# Screening crystals of space group P-43m for a given mean nearest-neighbour distance

Using the unnamed code with r2SCAN, we calculate the mean nearest-neighbour distance of 12 crystals of space group P-43m one by one until one comes to 2.735 Å, within 0.030 Å.

The following table gives the known mean atomic mass for all candidates.

```
candidate   mean atomic mass (u)
MgBe3Te4                      70
Sc3AlN4                       27
Ge5Sn3                        90
Si4GeC3                       28
GeSn4C3                       73
Be4S3O                        19
AlIn3Sb4                     107
ZrHf3O8                       63
Be4Se3O                       36
YSc3Pt4Bi4                   153
Be4Te3O                       54
ZnCd3S4                       66
```

In earlier results for crystals of space group P-43m, the mean atomic mass and the mean nearest-neighbour distance mostly rose together, with a higher mean atomic mass matching a larger mean nearest-neighbour distance. This informs which candidate comes next.

We begin with ZnCd3S4, which gives 2.425 Å. The value is short of the target, so we pick AlIn3Sb4, whose mean atomic mass is higher at 107 u. The calculation gives 2.748 Å. The result is close enough to 2.735 Å, and this crystal completes the search.